At which biaxial strain in the (001) plane does the in-plane stress of TiNbAl2Co4 (P-4m2) reach -2.774 GPa, within 0.300 GPa? PBE calculations in Quantum ESPRESSO answer this. The set of possible settings consists of -1, -0.5, +0.5 and +1 % and nothing in between.

The search begins at +1 %, which gives 2.507 GPa.
The current result is too high. We use the fact that more stretching needs more tensile stress and choose -0.5 % as the next setting. This run gives -1.376 GPa.
A linear estimate puts the target at about -1.04 %. The closest available setting is -1 %, which yields -2.837 GPa.
With this run the target -2.774 GPa is met within the tolerance. The search is complete after three runs.